A wanted lattice parameter a for CsRb3Au4 (P4/mmm), reached by changing the share of Au replaced by Cd

At which share of Au replaced by Cd does the lattice parameter a of CsRb3Au4 (P4/mmm) come to 5.59 Å? The tolerance is 0.02 Å. Runs are done with LDA in VASP 6.6.1. Calculations can be done for 0, 6.25, 12.5 and 25 % and for no other settings.

First setting 25 %. The value comes out as 5.96 Å.

Run one was at an extreme setting. The value was above the target. Only one direction is left to search. 6.25 % was tried next. Result: 5.77 Å.

The value moved toward the target but did not reach it. 0 %, further on, gives 5.59 Å.

The value is within the tolerance. The target was 5.59 Å. Runs made: three runs.

Below is the full list of runs, kept in the order they were made.

```json
[
  {"share replaced (%)": 25, "a (Å)": 5.96},
  {"share replaced (%)": 6.25, "a (Å)": 5.77},
  {"share replaced (%)": 0, "a (Å)": 5.59}
]
```